Finding the biaxial strain in the (10-10) plane at which Li4NCl (R-3m) reaches a chosen volume per atom

Calculations with PBEsol in VASP 6.6.1 are used to find out which biaxial strain in the (10-10) plane brings the volume per atom of Li4NCl (R-3m) to 12.9 Å³, to within 0.1 Å³. It should be kept in mind that runs are possible only at -1.5, 0, +1.5 and +3 %.

A first run is made at 0 %, and it gives 12.3 Å³. At this stage the value is too low. Since stretching a crystal usually gives it more volume, the search moved to +3 %, and the calculation there gave 12.9 Å³. With this value inside the tolerance, the search is finished.